**Density of Fe2CoNi (P2/m) as a function of biaxial strain in the (100) plane**

We search for the biaxial strain in the (100) plane that brings the density of Fe2CoNi (P2/m) to 8.34 g/cm³ within 0.01 g/cm³, using PBE in VASP. We can run calculations only at -2.4, -1.6, -0.8 and 0 %.

Starting at −1.6 %, the result is 8.54 g/cm³. The current result is too high, and stretching a crystal usually lowers its density. The search therefore tries −0.8 % next and obtains 8.44 g/cm³.

A linear estimate from the last two results points to roughly 0.00 %, so the next run goes to 0 %, the closest available setting, and returns 8.34 g/cm³. This is close enough to 8.34 g/cm³ to meet the tolerance, so no further runs follow.